# La2LuYO6 (P2_1/c): the biaxial strain in the (001) plane required for a given mean nearest-neighbour distance

The biaxial strain in the (001) plane at which the mean nearest-neighbour distance of La2LuYO6 (P2_1/c) reaches 2.2709 Å, within 0.0010 Å, was determined by calculations with PBE in VASP 6.6.1. Calculations are restricted to the settings 0, +1, +2 and +3 %, and no others can be run.

First, a run at 0 % was made, giving 2.2510 Å. Because the result so far was too low and stretching a crystal usually moves its atoms apart, +2 % was chosen next. It gave 2.2670 Å. The direction was right but the step too short, so the search went on to +3 %, which gave 2.2709 Å. The tolerance is met by this value, so the search was concluded.